The question is at which biaxial strain in the (0001) plane the in-plane stress of InAs (wurtzite) reaches -1.0 GPa. A tolerance of 0.2 GPa is allowed. Calculations with GFN1-xTB in tblite answer it. Only the following settings can be computed: -2, -1, +1 and +2 %.

The search begins at -2 %. This gives -1.7 GPa. The value so far is too low. We know that more stretching needs more tensile stress. The next setting is therefore +1 %. It gives 0.9 GPa. The linear estimate from the last two runs is about -1.2 %. We run the nearest setting, -1 %. The result is -0.9 GPa. The result is close enough to -1.0 GPa. No further run is needed.